The question here is which of 10 crystals of space group Pm has a formation energy of −0.38 eV/atom, within 0.03 eV/atom. We calculate the formation energy for one candidate at a time, using r2SCAN in VASP 6.6.1. From earlier calculations, the mean nearest-neighbour distance of each candidate is already known. The values are listed below.

\begin{tabular}{lr}
\hline
candidate & mean nearest-neighbour distance (Å) \\
\hline
Ga8Sb2As3P3 & 2.422 \\
Co2Cu3IrWMo & 2.487 \\
CoPt3Si3Ge & 2.363 \\
ZrTiMo2Si4 & 2.508 \\
NiCu4AgSn2 & 2.628 \\
Y2ScIn5N8 & 2.315 \\
Ni2Pd2SiGe3 & 2.370 \\
Ta2VCN2 & 2.062 \\
Al5InAs5P & 2.443 \\
CoPtIr2Si4 & 2.357 \\
\hline
\end{tabular}

For crystals of space group Pm, earlier calculations show that the formation energy is mostly higher where the mean nearest-neighbour distance is larger. We made use of this trend when choosing candidates. Our first candidate, Co2Cu3IrWMo, gives a formation energy of 0.21 eV/atom. The result is above the target. We therefore pick Y2ScIn5N8, whose mean nearest-neighbour distance is smaller at 2.315 Å, and obtain −0.74 eV/atom. A linear estimate from the last two results gives a mean nearest-neighbour distance of about 2.380 Å. The closest remaining candidate is Ni2Pd2SiGe3, at 2.370 Å. It gives −0.37 eV/atom. This crystal is the one the search was after. Finding it took three runs in total.